The question is which of 11 crystals that contain silicon has a density of 4.89 g/cm³, within 0.20 g/cm³. I calculated the density with PBEsol in GPAW, one candidate at a time. The mean atomic mass is already known for every candidate:

| candidate | structure | mean atomic mass (u) |
|---|---|---|
| HfTiSi2C4 | P3m1 | 41.3 |
| PdPtIrSi3 | P4mm | 96.3 |
| Ta2SiS | Amm2 | 105.5 |
| TiNbSi2 | Pmm2 | 49.2 |
| SiGeO4 | P6_3 | 27.5 |
| SiGe4C | Cm | 55.1 |
| Ru3Mo3SiGe2 | P-6 | 84.9 |
| TaNi6Si4 | P-6m2 | 58.7 |
| SiGe5Sn2 | I-42m | 78.6 |
| CoNiSi | Pnma | 48.6 |
| Si3SnO8 | Pmmm | 27.6 |

The earlier results for crystals that contain silicon point to a trend: a higher mean atomic mass mostly goes along with a higher density. That's what guides the choice here.

I started with Ru3Mo3SiGe2, which gives 9.83 g/cm³. That's too high, so next is a crystal with a lower mean atomic mass: HfTiSi2C4, at 41.3 u. It gives 5.57 g/cm³. Going by a straight line through the last two results, the target sits at roughly 34.3 u in mean atomic mass. Next is Si3SnO8 (27.6 u), the closest match left, at 5.08 g/cm³. It's within the tolerance, so this is the one. Total: three runs.